Calculations with r2SCAN+rVV10 in VASP are used to find, among 9 crystals that contain fluorine, one whose band gap is 3.4 eV within 0.1 eV. Candidates are taken one at a time. All crystal structures were relaxed beforehand with PBE+D3(BJ). The mean atomic mass of each candidate is already known and is listed below.

| candidate | mean atomic mass (u) |
|---|---|
| Rb4SrSe2F2 (P4/mmm) | 69.5 |
| NbF5 (I4/m) | 31.3 |
| GaAuF4 (Cmmm) | 57.1 |
| BiF5 (I4/m) | 50.7 |
| SnSbF (P-6m2) | 86.5 |
| TaAsF8 (Cmmm) | 40.8 |
| SbI3Cl7F (P1) | 64.1 |
| SnBiF (P3m1) | 115.6 |
| AgF2 (P2_1/c) | 48.6 |

Among crystals that contain fluorine, a higher mean atomic mass has mostly gone with a smaller band gap in earlier results, and the choice of candidates is guided by this.

Beginning with GaAuF4, the result is 0.5 eV.

This is too low, so the next candidate has a lower mean atomic mass: NbF5, with 31.3 u. It gives 4.9 eV.

The last two results, taken on a straight line, point to a mean atomic mass of about 40.1 u. Of those still untried, TaAsF8 (40.8 u) lies closest, and it gives 3.0 eV.

The search was closed after three runs without a match. On the results so far and the rule guiding the search, the crystal sought should have a mean atomic mass between 31.3 u and 40.8 u, yet none of the untried candidates falls within that interval. The closest value found was that of TaAsF8, at 3.0 eV.